For Cd4Se3S (Cm), the thickness of a film with (010) faces giving a minimum direct gap of 1.74 eV within 0.04 eV is located by calculations with PBE in GPAW 26.7.0. Runs can be performed at 4.3, 6.5, 8.7 and 10.8 Å, and at no other setting.

Starting at 8.7 Å, the calculation returns 1.58 eV. The value is too low. One run does not indicate the direction, so a second run follows at 6.5 Å, giving 1.76 eV. This lies within the tolerance of the target value, and the search ends here.